To pin down the biaxial strain in the (001) plane at which ZnHg3TeSe2S (Pm) had a volume per atom of 27.4 Å³, within 0.1 Å³, a series of PBEsol runs was made in Quantum ESPRESSO. Only a fixed set of settings was available for the simulations: -2, -1, 0, +1 and +2 %.

At 0 %, the starting point, the result was 27.7 Å³. With the current value too high, the search drew on a basic fact: stretching a crystal usually gives it more volume. Following it, the next run was made at -2 % and gave 27.1 Å³. According to a linear estimate from the last two points, the target lay at about -1.0 %. The run at -1 %, the nearest setting, gave 27.4 Å³. That settled it. The result lay within the tolerance, and three runs had been enough.